# Finding the pressure that gives InAs (zinc blende) a chosen minimum direct gap

Calculations with r2SCAN+rVV10 in VASP 6.6.1 are used to answer one question: at which pressure does InAs (zinc blende) reach a minimum direct gap of 0.256 eV, within 0.020 eV? The available settings are limited to 1, 2, 3 and 4 GPa. Other settings cannot be computed.

The search begins at 3 GPa, and this run gives 0.365 eV. We are above the target so far. To learn which way to go, we calculate at 1 GPa as well, which gives 0.206 eV. Following the straight line through the last two runs leads to about 1.6 GPa. So the next run is at 2 GPa, which yields 0.288 eV. No setting gives a result within the tolerance. The target, 0.256 eV, lies between the results for the neighbours 1 GPa and 2 GPa. The closer of these is 2 GPa, at 0.288 eV. If we interpolate linearly, the target would be reached at about 1.6 GPa.